## Finding a crystal with a given minimum direct gap among crystals that contain indium

Here it is shown how one of 12 crystals that contain indium can be found with a minimum direct gap within 0.06 eV of 1.53 eV. Each calculation is made with HSE06@PBE in GPAW and covers a single candidate. For the relaxation of the crystal structures, which was done before these calculations, r2SCAN had been used.

Each candidate has a known mean atomic mass, and these values are listed in the following table.

```
candidate      structure  mean atomic mass (u)
GaInP2               R3m                 61.62
AlIn4As4P             Cm                 81.69
Al8In2Sb5P5           Cm                 60.46
InAgTeS       I2_12_12_1                 95.59
AlInAs2            I-42d                 72.91
Al2GaInN4          P-6m2                 36.82
Ga2InBN4            P3m1                 40.14
SrIn2Se4            Cccm                 90.45
GaInO3               R3m                 46.51
GaInAsP           Pmn2_1                 72.61
AlGaIn3As3P2          Cm                 72.79
AlGaIn2N4             Pm                 47.80
```

The choice of candidates can be guided by earlier results for crystals that contain indium. In those, the minimum direct gap was mostly smaller when the mean atomic mass was higher.

The first candidate is AlIn4As4P, for which a minimum direct gap of 0.78 eV is obtained. The result lies below the target. For this reason Al8In2Sb5P5 is taken next, as its mean atomic mass is lower (60.46 u). A value of 1.10 eV is obtained. The value is too low. The next candidate is therefore AlGaIn2N4, whose mean atomic mass of 47.80 u is lower, and 1.73 eV is found for it. The search ends without a match. From the results obtained so far and the rule used to guide the search, the wanted crystal is expected to have a mean atomic mass between 47.80 u and 60.46 u, but none of the untried candidates falls in that range. The closest result, 1.73 eV, was obtained for AlGaIn2N4.